Screening of crystals that contain niobium by Debye temperature

This entry records a search among 11 crystals that contain niobium for one with a Debye temperature of 362.02 K, to within 10.00 K. Candidates are calculated one after another using PET-OMat-S in UPET 0.3.1. The table below lists the volume per atom of the candidates, taken from previous calculations.

| candidate | volume per atom (Å³) |
|---|---|
| Nb3Co3SiGe2 (P-62m) | 14.104 |
| NbCu3Se3S (R3m) | 22.545 |
| TaNbO4 (P-42_1m) | 12.124 |
| Hf2Ti2NbN5 (R3m) | 10.731 |
| Nb2NiPt (Pmm2) | 15.630 |
| Nb2W3Mo2 (C2/m) | 16.578 |
| Nb3Co3Si2GeSn (Pm) | 15.762 |
| Hf2NbMoC4 (R3m) | 11.664 |
| NbVW2Si5 (Cm) | 14.197 |
| Nb4CrN5 (I4/mmm) | 10.694 |
| Ta4Nb3C7 (R3m) | 11.315 |

For crystals that contain niobium, previous results indicate that the Debye temperature is mostly lower when the volume per atom is larger. This is used to order the candidates.

Starting with NbVW2Si5, the result was 490.94 K.

Too high. Following the rule of thumb, Nb2W3Mo2 was chosen next for its larger volume per atom of 16.578 Å³, and it gave 349.85 K.

The straight line through the two latest results met the target at a volume per atom of about 16.373 Å³, and Nb3Co3Si2GeSn, at 15.762 Å³, was the nearest candidate left. It gave 359.06 K.

The result matches the target of 362.02 K, so this is the crystal that was looked for. The search took three runs.